## Dependence of the mean nearest-neighbour distance of Si2Ge4SnPb (I-4) on biaxial strain in the (001) plane

The question is which biaxial strain in the (001) plane gives Si2Ge4SnPb (I-4) a mean nearest-neighbour distance of 2.5171 Å, allowing 0.0020 Å. It is settled by PET-OMat-S calculations in UPET. Calculations are available only at the following settings: -2, -1, 0, +1 and +2 %.

At 0 %, the starting point, the result is 2.5072 Å. Given that stretching a crystal usually moves its atoms apart, and that the present result is too low, the search continues with +2 %. The value there is 2.5249 Å. On a straight line through the previous two results the target falls at about +1.1 %. Running at +1 %, the nearest setting, gives 2.5159 Å. That result meets the target of 2.5171 Å within the tolerance, so no further runs are needed.